On the pressure required for a given mean nearest-neighbour distance of ZnCu (CsCl type)

For ZnCu (CsCl type), the pressure is sought at which the mean nearest-neighbour distance equals 2.500 Å within a tolerance of 0.003 Å. The calculations are done with PBEsol in VASP 6.6.1. The settings for which runs can be made are limited to 0, 2.5, 5 and 10 GPa. Values between or beyond these cannot be calculated.

Starting at 10 GPa, the calculation gives 2.470 Å. With the value too low, the choice of the next setting follows from physics: pressure usually brings the atoms closer together. The run at 2.5 GPa gives 2.508 Å.

Taking the last two runs and assuming a straight line, the target is expected near 4.1 GPa. The nearest possible setting is 5 GPa, and it gives 2.494 Å. Neither 2.5 GPa nor 5 GPa gives a result within the tolerance, although the target of 2.500 Å lies between them and they are neighbours among the available settings. The nearer one is 5 GPa, with 2.494 Å. By linear interpolation, the target would be reached at about 3.9 GPa.